For TiWCN (P3m1), which share of W replaced by Mo gives a density of 6.9 g/cm³? Within 0.2 g/cm³ is close enough. Calculations with PBE in VASP 6.6.1 will tell. We can only run the calculations at 0, 25, 50, 75 and 100 %.

To begin, we take 50 %. This yields 8.6 g/cm³.

That is too high. A second point is needed to see the trend. At 100 % the value is 6.9 g/cm³. This meets the target of 6.9 g/cm³. We stop here.